Determination of the strain along [11-20] under uniaxial stress at which Ge (P6_3/mmc) reaches a target density

Target: density of Ge (P6_3/mmc) equal to 5.33 g/cm³, tolerance 0.01 g/cm³. Variable: strain along [11-20] under uniaxial stress. Method: Tersoff. Program: LAMMPS. Runs are available only at the following settings: 0, +0.8, +1.6 and +2.4 %.

Starting at +1.6 %, the result is 5.28 g/cm³. As stretching a crystal usually lowers its density, a value that is too low indicates on which side to continue. The next run uses +0.8 % and yields 5.30 g/cm³. A straight line through the two most recent results crosses the target at approximately -0.40 %. Calculated at 0 %: 5.33 g/cm³. The search is terminated: the tolerance is satisfied after three runs.